Problem: at which pressure does the lattice parameter c of Ni6Pt2Si7Ge (Pm) reach 11.245 Å, within 0.020 Å? We answer this with PBE calculations in the unnamed plane-wave code. Calculations are available only at the following settings: 0, 5, 10 and 15 GPa.

The first run, at 0 GPa, gives 11.586 Å.

The value so far is too high. Because pressure usually shortens the lattice parameters, the next setting should lie on the side this indicates, so we try 10 GPa. It gives 11.341 Å.

Fitting a straight line to the last two results puts the target at roughly 13.9 GPa. Running at 15 GPa, the nearest setting, gives 11.235 Å.

Here the result meets the target within the tolerance, and the search is complete after three runs.